### What share of B replaced by C gives Nb3B2 (P4/mbm) the density we are after

To find the share of B replaced by C at which Nb3B2 (P4/mbm) has a density of 8.482 g/cm³ (within 0.020 g/cm³), I did a series of PBEsol runs with the unnamed code. The set-up only allows runs at 0, 25, 50, 75 and 100 %, so I can't check any intermediate values.

A first calculation at 75 % came out at 8.420 g/cm³. Too low, then, though from one point there's no telling which way to go. I therefore did a second run at 50 %, which came out at 8.363 g/cm³. Since the last step took the value further from the target, I switched to 100 %, on the other side, which gave 8.493 g/cm³. That falls within the tolerance, so no further runs were needed.